We wanted to find the shear strain between [110] and [001] at which Cu3Au (Cu3Au type) had a mean nearest-neighbour distance of 2.620 Å, give or take 0.001 Å. For that we ran EAM in LAMMPS. Only the settings 0, +0.75, +1.5 and +2.25 % are admissible for the calculations.

To begin with we ran at 0 %, and the result was 2.641 Å. That first run, at the outermost setting, gave a value that was too high. Nothing lay past it, so we went the other way to +0.75 %, and the result was 2.634 Å. Joining the last two results with a straight line pointed to about +2.25 % for the target. The run at +2.25 %, the nearest available setting, gave 2.620 Å. This result was close enough to the target of 2.620 Å, and the search ended after three runs.

For reference, this is every run we made, listed in the order we made them.

| strain (%) | mean nearest-neighbour distance (Å) |
|---|---|
| 0 | 2.641 |
| 0.75 | 2.634 |
| 2.25 | 2.620 |